Which of 13 crystals of space group I-42m has a minimum direct gap of 1.03 eV, within 0.20 eV? To answer this, PBEsol calculations in SIESTA 5.4.2 were run for one candidate at a time.

Earlier calculations had already given the mean nearest-neighbour distance for every candidate. These values are shown in the table.

| candidate | mean nearest-neighbour distance (Å) |
|---|---|
| Mg2AlAgTe4 | 2.70 |
| KScHf2O6 | 2.14 |
| YAl2BiO6 | 1.99 |
| CaLi2SiO4 | 1.82 |
| In2CdGeP4 | 2.43 |
| Zr3TiO8 | 1.98 |
| Zr3HfO8 | 2.08 |
| Al4SeCN2 | 2.01 |
| ScZn2CuS4 | 2.33 |
| Cs3NbO8 | 1.89 |
| Li3PO4 | 1.72 |
| NaMg2AlTe4 | 2.72 |
| Li2CdGeTe4 | 2.67 |

For crystals of space group I-42m, earlier results indicated that the minimum direct gap was mostly smaller when the mean nearest-neighbour distance was larger. Candidates were picked on that basis.

First, Cs3NbO8 was calculated. Its minimum direct gap came out as 2.93 eV. Since the value exceeded the target, ScZn2CuS4 was chosen for its larger mean nearest-neighbour distance of 2.33 Å. Its result was 2.09 eV. The result lay above the target. The next candidate, In2CdGeP4, had a larger mean nearest-neighbour distance (2.43 Å) and gave 0.70 eV. Across three runs, the closest result was 0.70 eV, obtained for In2CdGeP4. The search rule and these results indicated that the wanted crystal should have a mean nearest-neighbour distance between 2.33 Å and 2.43 Å. None of the untried candidates fell between these values, so the search ended without a match.